Screening phosphorus-doped crystals for a given substitution energy

Calculations with MACE-MPA-0 in MACE 0.3.16 search 11 phosphorus-doped crystals for a substitution energy of 2.67 eV, within 0.10 eV. One candidate is calculated at a time.

For each candidate, the change in volume per atom was calculated earlier. These values appear below.

```
candidate   crystal structure                                                             defect  change in volume (%)
Ti2Pt2SiGe              P-4m2                                          P-doped, cell of 24 atoms                 -0.69
CdS               zinc blende                                          P-doped, cell of 32 atoms                  0.40
SiC                    P6_3mc  P-doped, −1% biaxial strain in the (0001) plane, cell of 32 atoms                  1.76
TiSi4C5                    Cm                                          P-doped, cell of 30 atoms                 -1.09
Ga5SbAs4                   Cm                                          P-doped, cell of 30 atoms                 -0.91
Zn4SiSnO8               F-43m                                          P-doped, cell of 56 atoms                  2.28
GeSnTeS                   R3m                                          P-doped, cell of 28 atoms                 -1.06
Ti2CN                  P4/mmm                                          P-doped, cell of 32 atoms                  3.01
C                    P6_3/mmc                                          P-doped, cell of 48 atoms                  2.44
Ca4BiAs                  I4mm                                          P-doped, cell of 30 atoms                 -0.39
K5Te3                    I4/m                                          P-doped, cell of 32 atoms                 -0.87
```

The search was guided by earlier results for phosphorus-doped crystals. In these, the substitution energy is mostly higher where the change in volume per atom is larger.

The search begins with P-doped GeSnTeS, which gives 0.88 eV. This is too low. A crystal with a larger change in volume per atom is next. This is P-doped CdS, with a change in volume per atom of 0.40 %. It gives 1.37 eV. This falls short of the target. P-doped SiC is chosen next, since its change in volume per atom of 1.76 % is larger. The result is 2.67 eV. This is the crystal that was looked for. No further crystals were checked.